**A search over crystals that contain lutetium for a chosen value of effective hole mass**

Which of 8 crystals that contain lutetium has an effective hole mass of 0.7 mₑ, to within 0.1 mₑ? We calculate the effective hole mass with AM05 in VASP, one candidate at a time.

Below is the minimum direct gap of each candidate, taken from earlier calculations.

| candidate | minimum direct gap (eV) |
|---|---|
| LuScAl2O6 (I-42m) | 3.1 |
| LuNbO4 (P-4m2) | 2.0 |
| LuYAl2O6 (Imm2) | 4.5 |
| LuTaO4 (P-4m2) | 2.8 |
| LuYAl2O6 (P4/mmm) | 3.6 |
| LuYV2O8 (I-4) | 2.6 |
| LaLuAl2O6 (I-42m) | 3.9 |
| LuYAl2O6 (I-42m) | 3.8 |

Earlier results for crystals that contain lutetium show that those with a larger minimum direct gap mostly have a smaller effective hole mass. We use this to guide the choice. The search opens with LuScAl2O6. Its effective hole mass is 1.0 mₑ. Since we are above the target, we choose a crystal with a larger minimum direct gap. LuYAl2O6 (P4/mmm), at 3.6 eV, gives 0.7 mₑ. This is the crystal we were looking for, and the search ends here after two runs.